### Locating the share of C replaced by Si at which C (diamond) reaches a set lattice parameter a

The task is to find the share of C replaced by Si that puts the lattice parameter a of C (diamond) at 5.47 Å, with a tolerance of 0.09 Å. We calculate with PBEsol, using VASP. The available settings are 0, 12.5, 50, 87.5 and 100 %. There are no runs at any other setting.

First run, at 50 %: 4.36 Å.

Too low, and one run alone gives no direction. At 100 % the result is 5.44 Å.

That meets the target of 5.47 Å within the tolerance, which ends the search.